At which biaxial strain in the (001) plane does the net spin moment per atom of Fe3NiB2 (Fmm2) come to 0.954 μB, within 0.006 μB? I answered this with PBEsol calculations in SIESTA 5.4.2. The geometries were relaxed with LDA in a separate step before I ran these calculations. The settings are limited to -2, -1, 0, +1 and +2 %, so any run has to use one of them.

I began with a run at 0 % and got 0.934 μB. The result lies below the target, but one run says nothing about the direction, so I added a run at -1 %. That gave 0.896 μB. The last step went the wrong way, so I tried +1 %, on the other side. It gave 0.957 μB. Since this lies within the tolerance, no further runs were needed. The search took three runs in total.

Here is the complete list of runs, in the sequence in which I made them:

```json
[
  {"strain (%)": 0, "net moment per atom (μB)": 0.934},
  {"strain (%)": -1, "net moment per atom (μB)": 0.896},
  {"strain (%)": 1, "net moment per atom (μB)": 0.957}
]
```